Which strain along [001] under uniaxial stress gives the wanted density for BaSrNiAsO6 (F-43m)

Target: a density of 6.438 g/cm³ for BaSrNiAsO6 (F-43m), within 0.004 g/cm³. The setting to vary is the strain along [001] under uniaxial stress. All runs use PBEsol in VASP. Only 0, +1, +2 and +3 % can be used. Other settings are not available for runs.

The opening run uses 0 %. It yields 6.521 g/cm³. The value so far is too high. It is known that stretching a crystal usually lowers its density. The next setting is therefore +2 %. It gives 6.465 g/cm³. The last two runs suggest, on a straight line, a setting of about +3.0 %. The nearest available one is +3 %. At +3 %, the value is 6.436 g/cm³. The target is met. The search ends here, after three runs.